The target is a band gap of 3.0 eV, within 0.3 eV, among 9 crystals of two elements. Each candidate's band gap is calculated in turn with G0W0@PBE in VASP. Before these calculations, the structures were relaxed with r2SCAN, a different method. The mean atomic mass of each candidate is already known and is listed below.

```
candidate    structure  mean atomic mass (u)
SiO2            P6_222                 20.03
LiCl          wurtzite                 21.20
CaC2            I4/mmm                 21.37
RuSi       zinc blende                 64.58
AgBr         rock salt                 93.89
K3Sb             Fm-3m                 59.76
AlN          rock salt                 20.49
VCr          CsCl type                 51.47
BeS           P4_2/mnm                 20.54
```

The choice of candidates rests on earlier results for crystals of two elements: those with a higher mean atomic mass mostly have a smaller band gap.

First candidate: LiCl, giving 8.8 eV. The value is too high, so a higher mean atomic mass is needed. K3Sb, at 59.76 u, gives 1.4 eV. The last two results give a linear estimate of about 51.42 u for the mean atomic mass. Among the remaining candidates, VCr is nearest at 51.47 u. It gives 0.0 eV. Against the rule of thumb, VCr moved the value away from the target. The mean atomic mass evidently does not decide alone. I continued from there. Since the value is too low, the next choice is CaC2, whose mean atomic mass is lower at 21.37 u. The result is 3.2 eV. The target is met by CaC2, with 3.2 eV, after four runs in total.